Target: a strain normal to the plane of -0.660 % ± 0.100 % for ScGaCu2O4 (P-3m1). Setting varied: biaxial strain in the (0001) plane. Method: r2SCAN, run in the unnamed code. Only the settings -3, -1.5, +1.5 and +3 % are available for runs.

The first run, at -1.5 %, gives 0.715 %.

So far the value is too high, and a crystal that is stretched in a plane usually gets thinner across it. Hence the next run uses +1.5 %. Result: -0.715 %.

The target -0.660 % is met within the tolerance, and the search ends.

Interpolation between the runs puts exactly -0.660 % at about +1.38 %.